Search for the strain along [001] under uniaxial stress that gives BaSrNiWO6 (F-43m) the wanted density

Calculations with r2SCAN (VASP 6.6.1) were used to establish which strain along [001] under uniaxial stress brings the density of BaSrNiWO6 (F-43m) to 7.386 g/cm³, with a tolerance of 0.005 g/cm³. At -1.6, -0.8, 0, +0.8 and +1.6 %, and at no other setting, runs could be performed.

The search begins at 0 %, where the result is 7.339 g/cm³. Given that stretching a crystal usually lowers its density, and that the value so far is too low, the next setting is -0.8 %. It gives 7.363 g/cm³. A straight line through the last two runs reaches the target at about -1.57 %. The nearest available setting is -1.6 %, which gives 7.385 g/cm³. Since this is within the tolerance, no further runs are needed, and the search is complete after three runs.